### Finding the pressure that gives AlGa2In2P5 (R3m) the mean nearest-neighbour distance I want

Which pressure brings the mean nearest-neighbour distance of AlGa2In2P5 (R3m) to 2.3917 Å, within 0.0009 Å, can be answered with SCAN calculations in VASP, and that is what was done here. The calculations can only be done at 0, 0.5, 1 and 1.5 GPa, not at values in between.

The first run, at 0 GPa, gives 2.3939 Å.

At this point the result is too high. We know that pressure usually brings the atoms closer together, so the search moves to 0.5 GPa, and that run gives 2.3892 Å.

Since 0 GPa and 0.5 GPa are neighbours and their results fall on either side of 2.3917 Å, there is no setting left between them to try. Neither is within the tolerance, so the best we can report is 0 GPa with 2.3939 Å, along with a linear estimate of about 0.23 GPa for where the target would be reached.